This search targets a volume per atom of 18.14 Å³ (within 0.02 Å³) for HfW (CsCl type), varying the biaxial strain in the (110) plane. All runs use PBEsol in VASP. Runs can be performed at 0, +0.8, +1.6 and +2.4 %, but not at any intermediate setting.

At 0 %, the first result is 17.87 Å³. So far the value is too low. We know that stretching a crystal usually gives it more volume, so the search continues with +1.6 % and obtains 18.13 Å³. The result falls within the tolerance, and no further runs are needed.